**Pressure needed for a target lattice parameter c of Ta2O5 (I4/mmm)**

Which pressure brings the lattice parameter c of Ta2O5 (I4/mmm) to 9.256 Å, within 0.020 Å? Calculations with PBEsol, done in GPAW, settle this. Runs are possible only at 0, 2.5, 5 and 7.5 GPa.

Start at 2.5 GPa. The run gives 9.481 Å.

Result so far: too high. From physics, pressure usually shortens the lattice parameters. The search therefore continues with 7.5 GPa, which gives 9.248 Å.

This is close enough. The search stops.